The question addressed is which of 9 crystals of three elements has a density of 3.132 g/cm³, within 0.200 g/cm³. The density is calculated one candidate at a time with PBEsol+D3 in VASP 6.6.1. Each candidate is listed below with its mean atomic mass, which was known beforehand.

| candidate | mean atomic mass (u) |
|---|---|
| MgGeP2 (I-42d) | 39.72 |
| AgGaS2 (I-42d) | 60.43 |
| BPO4 (I-4) | 17.63 |
| MgAl2C2 (P-3m1) | 20.46 |
| BiClO (P4/nmm) | 86.81 |
| SrAuSi3 (I4mm) | 73.77 |
| BaTiO3 (P4mm) | 46.64 |
| Sr3SnO (Pm-3m) | 79.51 |
| TlCu2S2 (I4/mmm) | 79.12 |

The selection is guided by a trend seen in earlier results for crystals of three elements: where the mean atomic mass is higher, the density is mostly higher as well.

1. A first calculation was made for TlCu2S2, giving 7.410 g/cm³.
2. Since the result was too high, MgAl2C2 was chosen next for its lower mean atomic mass of 20.46 u. A value of 3.047 g/cm³ was obtained.

This is the crystal that was looked for, and no further candidates are examined. In total, two runs were required.